## Screening crystals that contain nickel for a target net spin moment per atom

The question is which of 10 crystals that contain nickel has a net spin moment per atom of 0.32 μB, within 0.05 μB. I calculate the net spin moment per atom for one candidate at a time with r2SCAN in VASP 6.6.1. Before these calculations, I had relaxed the crystal structures with LDA. For each candidate the density of states near the Fermi level is available from earlier calculations and is listed here.

```
candidate	DOS within 0.2 eV of the Fermi level (states/eV per atom)
Fe2Ni4SiGe (P4/mmm)	0.6
Fe2CoNi (P4/mmm)	0.9
Fe5Ni2Pt3 (P2/m)	0.5
Fe5Ni3 (Cmmm)	0.7
Co2Ni2Cu (R3m)	0.9
Fe3Ni3Pt2 (P4mm)	0.6
FeNi3Pt4 (P-4m2)	0.8
Fe4CoNiPt2 (R3m)	0.9
NiPd (R-3m)	0.6
FeNiB2 (Amm2)	0.3
```

I guide the choice by a trend seen in earlier results for crystals that contain nickel: those with a higher density of states near the Fermi level mostly have a larger net spin moment per atom.

I start with Co2Ni2Cu. Its net spin moment per atom comes out as 0.98 μB.

Too high. The next candidate has a lower density of states near the Fermi level: Fe5Ni3 (0.7 states/eV per atom). The result is 1.88 μB.

The result for Fe5Ni3 went against the expected direction, so the density of states near the Fermi level is not all that matters. I carry on with the search. With the result above the target, I go to a lower density of states near the Fermi level and calculate FeNiB2 (0.3 states/eV per atom). It gives 0.33 μB.

That matches the target of 0.32 μB within the tolerance, and I stop after three runs.